Locating the biaxial strain in the (100) plane that yields a desired mean nearest-neighbour distance for Cd6TeSe5 (Cm)

The aim is a mean nearest-neighbour distance of 2.680 Å (tolerance 0.001 Å) for Cd6TeSe5 (Cm), to be reached by varying the biaxial strain in the (100) plane. Calculations use PET-MAD-S 1.6 in UPET 0.3.1. Runs can be carried out only at -1.6, -0.8, 0, +0.8 and +1.6 %, with no intermediate settings.

A first calculation at 0 % returns 2.669 Å. The value obtained so far is too low. It is known that stretching a crystal usually moves its atoms apart, so the search moves to +0.8 % and obtains 2.675 Å. The last two results, joined by a straight line, meet the target at roughly +1.47 %. At +1.6 %, the nearest setting, the calculation yields 2.680 Å. The search is complete after three runs, since this value matches the target within the tolerance.